**The strain along [001] under uniaxial stress required for a chosen transverse strain in AlGaInSb3 (Cm)**

We wish to determine the strain along [001] under uniaxial stress for which AlGaInSb3 (Cm) has a transverse strain of -0.40 %, allowing a tolerance of 0.09 %. Each trial is a calculation with HSE06, carried out in the unnamed code. Runs may be carried out at -3, -1.5, +1.5 and +3 %, and at no other settings.

Starting at -1.5 %, we obtain 0.49 %. We know from physics that a crystal that is stretched in one direction usually shrinks across it. With the present value too high, the appropriate next setting is +1.5 %, and the calculation there gives -0.46 %. This value is close enough to -0.40 %, and the search is complete after two runs.